The question was at which biaxial strain in the (10-10) plane the mean nearest-neighbour distance of HfW2MoN4 (P-3m1) reached 2.223 Å, within 0.002 Å. We answered it with MACE-MPA-0 calculations in MACE. Runs were possible only at -1.5, 0, +1.5 and +3 %.

The search began at 0 %, which gave 2.203 Å.

So far the result was too low. It is known that stretching a crystal usually moves its atoms apart. That pointed to +1.5 % as the next setting. The run gave 2.216 Å.

The linear estimate from the last two runs was about +2.3 %. The nearest setting we could use was +3 %. There the value was 2.228 Å.

No setting met the tolerance. The target of 2.223 Å lay between the results of two neighbouring settings, +1.5 % and +3 %. Of the two, +3 % came closer, with 2.228 Å. Joining the two results by a straight line gave about +2.4 % for the target.

The table below lists all runs in the order they were made.

```
strain (%)  mean nearest-neighbour distance (Å)
0                                         2.203
1.5                                       2.216
3                                         2.228
```